Which of 11 crystals that contain europium has a volume per atom of 12.1 Å³, within 0.7 Å³? We calculate the volume per atom one candidate at a time with PBE+U in VASP 6.6.1.

The mean atomic mass of each candidate is known beforehand and is shown below.

| candidate | structure | mean atomic mass (u) |
|---|---|---|
| EuCrSi3 | P6_3mc | 57.64 |
| Eu2GeSe4 | P2_1 | 98.92 |
| EuLuInAu2 | P4_2/mnm | 167.14 |
| EuPt2B2 | C2/c | 112.75 |
| EuTiB2O6 | R-3 | 31.74 |
| EuScNi4B4 | P4mm | 47.49 |
| Eu2Ir3Pb5 | Cmc2_1 | 191.66 |
| BaEu2Ir4Ge16 | I4/mmm | 103.14 |
| Eu2Cr2MoSi4 | P2_1/c | 68.47 |
| Eu2AlFeF9 | P2_1 | 42.90 |
| Eu4PdSn | F-43m | 138.83 |

In earlier results for crystals that contain europium, the ones whose mean atomic mass is higher mostly have a volume per atom that is larger, so the mean atomic mass is a useful guide here. First up is Eu2Ir3Pb5, with a volume per atom of 24.7 Å³. The result is too high, so the next mean atomic mass should be lower. Eu2GeSe4 has 98.92 u. It gives 29.4 Å³. With Eu2GeSe4, the result went the wrong way despite the rule of thumb. The mean atomic mass is not the whole story, but we continue. Being too high, this points towards a lower mean atomic mass. The candidate EuTiB2O6, with a mean atomic mass of 31.74 u, gives 11.6 Å³. So this is the one, and no further candidates need checking.